Locating the strain along [0001] under uniaxial stress at which TiSiC2 (P3m1) attains a prescribed uniaxial stress

Calculations with LDA in Quantum ESPRESSO 7.5 are used to determine the strain along [0001] under uniaxial stress at which TiSiC2 (P3m1) attains a uniaxial stress of 2.3 GPa, to within 0.2 GPa. At our disposal are runs at the settings -2, -1, +1 and +2 % and at no others, and it is within this set that the answer has to be found.

A first calculation at -2 % yields -1.9 GPa. It is known that more stretching needs more tensile stress. With the current value too low, this fixes the side on which the search must continue, and the run with +1 % returned 1.1 GPa.

Drawing a straight line through the last two points, one expects the target near +2.2 %. The run at +2 %, the nearest setting to this, yields 2.3 GPa. This lies within the tolerance, and the search ends here.